For Mn2CuIr (Pmmm), the strain along [100] under uniaxial stress was sought at which the volume per atom equalled 12.94 Å³ to within 0.02 Å³. All runs used PET-OMat-S in UPET. No runs could be made outside the settings -2.4, -1.2, 0, +1.2 and +2.4 %.

At -1.2 %, the initial run yielded 12.74 Å³.

The last result was too low. The next setting, +1.2 %, was chosen on the side indicated by the fact that stretching a crystal usually gives it more volume. It gave 12.94 Å³.

The result met the target of 12.94 Å³ within the tolerance, so no further runs were made.